For GeSnTeSe (R3m), the biaxial strain in the (0001) plane giving a density of 5.952 g/cm³ within 0.020 g/cm³ is sought by calculation (PBEsol, CP2K). Runs can be set up at -3, -1.5, 0, +1.5 and +3 %. Intermediate settings are not possible.

Initial setting 0 %. Result: 6.047 g/cm³.

Value too high at this point. Because stretching a crystal usually lowers its density, the correction points toward +1.5 %. Run at +1.5 %: 5.962 g/cm³.

The target was 5.952 g/cm³, and this result is within tolerance. Done.